The question was which of 11 crystals that contain magnesium had a formation energy of -0.6497 eV/atom, within 0.0600 eV/atom. We calculated the formation energy one candidate at a time, with PBEsol in VASP 6.6.1. Here is the volume per atom for each candidate, as known from earlier calculations.

| candidate | structure | volume per atom (Å³) |
|---|---|---|
| Mg5HgSe5S | Cm | 25.95 |
| MgZn6CdO8 | Cm | 12.35 |
| MgCdPb2As4 | I-4 | 29.28 |
| MgGe2SeS2 | I4/mmm | 19.47 |
| Mg2Zn2CdO5 | Imm2 | 12.66 |
| SrMgCuAs2 | P3m1 | 22.27 |
| Mg4Te2SeS | P3m1 | 28.56 |
| Mg3CdTe2SeS | Pmm2 | 28.85 |
| Mg5TeS4 | I4/m | 19.08 |
| MgCd2Cu2HgO6 | Cm | 13.68 |
| MgSnAsP | R3m | 26.21 |

For crystals that contain magnesium, earlier results suggested that when the volume per atom was larger, the formation energy was mostly higher too. That steered the choice.

We started with MgSnAsP, which gave -0.1739 eV/atom. It was too high, so we went for a crystal with a smaller volume per atom. That was MgGe2SeS2, at 19.47 Å³, and it came out at -0.6048 eV/atom. That result met the target, and we were done after two runs.